Among 9 films that contain aluminium, I wanted one with an electron affinity of 4.658 eV, to within 0.040 eV. The electron affinity was calculated with r2SCAN in VASP 6.6.1 for one candidate at a time.

The table below gives the mean nearest-neighbour distance of each candidate, taken from earlier calculations.

```
candidate           crystal structure    film  mean nearest-neighbour distance (Å)
Al4GaSb2As3(11-20)                R3m   8.3 Å                               2.4824
AlGa2N3(100)                   Cmc2_1   9.5 Å                               1.8767
Sc3AlN4(11-20)                   R-3m   4.7 Å                               2.0620
Al3As2P(100)                    I-4m2   8.0 Å                               2.3832
ScAl3N4(11-20)                   P3m1   4.8 Å                               1.8562
Al2Se3(010)                        Cc  13.4 Å                               2.3547
AlGa2Sb3(100)                    Imm2   6.5 Å                               2.6542
AlGa2As2P(010)                     Cm   4.0 Å                               2.3300
Al4GeO8(001)                     C2/m  22.8 Å                               1.7866
```

Among films that contain aluminium, a larger mean nearest-neighbour distance has mostly gone with a larger electron affinity in earlier results, so I let that guide which candidate to try.

1. I began with Sc3AlN4(11-20) and got 3.216 eV.
2. Below the target, so I went to a larger mean nearest-neighbour distance. AlGa2Sb3(100) (2.6542 Å) gives 4.649 eV.

This crystal is the match, and the search is finished after two runs.